Among 9 crystals of space group Cm, a crystal is sought whose Young's modulus equals 86 GPa to within 7 GPa. Candidates are calculated one after the other with PET-OMat-S in UPET. The following table lists the volume per atom of the candidates, taken from earlier calculations.

\begin{tabular}{lr}
\hline
candidate & volume per atom (Å³) \\
\hline
Ru3Te5Se & 23.4 \\
AlGa2InSb4 & 31.6 \\
In6SbAs4P & 30.2 \\
Zr2Hf2CN3 & 12.1 \\
Al6Sb3As2P & 26.3 \\
ZnHgS2 & 23.3 \\
Si4GeSn2C5 & 13.8 \\
Si3GeSn2 & 25.7 \\
FeCoNiPt & 12.5 \\
\hline
\end{tabular}

In earlier results for crystals of space group Cm, the volume per atom and the Young's modulus mostly move in opposite directions: a larger volume per atom goes with a lower Young's modulus. This is used to select candidates.

The first candidate is Si4GeSn2C5, whose Young's modulus comes out as 246 GPa.

As the value exceeds the target, the next candidate is chosen with a larger volume per atom. This is Si3GeSn2 (25.7 Å³), which yields 94 GPa.

A straight line through the last two results puts the target at a volume per atom of about 26.3 Å³. Of the remaining candidates, Al6Sb3As2P comes nearest (26.3 Å³), and it gives 82 GPa.

This crystal is the one looked for, and no further candidates need to be examined.